The share of In replaced by Ga at which Y3AlIn4N8 (C222) attains a mean nearest-neighbour distance of 2.11 Å, within 0.02 Å, is sought through calculations with SevenNet-l3i5+D3(BJ) in SevenNet. Results are available solely for 0, 25, 50, 75 and 100 %.

Run one, at 100 %, gives 2.05 Å. With the first run at the end of the range already too low, the remaining candidates lie on one side. Of these, 50 % comes next and gives 2.17 Å. By a straight line through the two latest runs, the target lies at about 75 %, so 75 % is next, giving 2.08 Å. Between the neighbouring settings 50 % and 75 %, the result passes 2.11 Å, but neither setting comes within the tolerance. 75 % comes closest, with 2.08 Å. A linear estimate puts the target at about 67 %.